At which pressure would the mean nearest-neighbour distance of NaBrF (I4/mmm) come to 2.2479 Å, within 0.0010 Å? This was determined by LDA calculations in Quantum ESPRESSO. Runs were possible only at the following settings: 0, 1.5, 3 and 4.5 GPa.

The first run, at 0 GPa, gave 2.2574 Å.

Because pressure usually brings the atoms closer together, a result that was too high indicated which side to search next. The workflow ran 3 GPa and obtained 2.2378 Å.

The last two runs, joined by a straight line, pointed to about 1.5 GPa. At 1.5 GPa, the closest available setting, the result was 2.2477 Å.

This was within the tolerance of the target, and the search ended after three runs.

For reference, the runs described above are listed below in the order in which they were made.

```
pressure (GPa)  mean nearest-neighbour distance (Å)
0                                            2.2574
3                                            2.2378
1.5                                          2.2477
```